Net spin moment per atom across crystals that contain tin: a targeted search

This experiment searches 13 crystals that contain tin for a net spin moment per atom of 0.27 μB, with a tolerance of 0.05 μB. The net spin moment per atom of each candidate is obtained separately with LDA in CP2K 2026.2. Before these calculations, all structures were relaxed with PBE. The candidates and their density of states near the Fermi level, as obtained in earlier calculations, are set out below.

```
candidate   structure  DOS within 0.2 eV of the Fermi level (states/eV per atom)
Mn3Sn        P6_3/mmc                                                       1.09
Fe3Mo3Sn2       P-6m2                                                       0.51
Mn3Fe3Sn2       P-6m2                                                       0.99
TiSnPb3C3        P3m1                                                       0.54
Mn6SnBi         P-6m2                                                       1.01
V3Fe3Sn2        P-6m2                                                       0.80
MoSnO4           Cmmm                                                       0.39
Mn5FeSn2         Amm2                                                       1.10
VGaSnC           P3m1                                                       0.63
Na2MnSnTe4         Cm                                                       0.45
VCo2Sn        Heusler                                                       0.98
Mn2FeSn          Ama2                                                       1.07
MnSnBi2O6          Cm                                                       0.11
```

Earlier results for crystals that contain tin show that those with a higher density of states near the Fermi level mostly have a larger net spin moment per atom. This guides the choice of candidates.

V3Fe3Sn2 is calculated first, giving a net spin moment per atom of 0.71 μB. Since the value lies above the target, TiSnPb3C3 is chosen for its lower density of states near the Fermi level of 0.54 states/eV per atom. Its result is 0.27 μB. This crystal is therefore the one sought, and no further candidates are examined.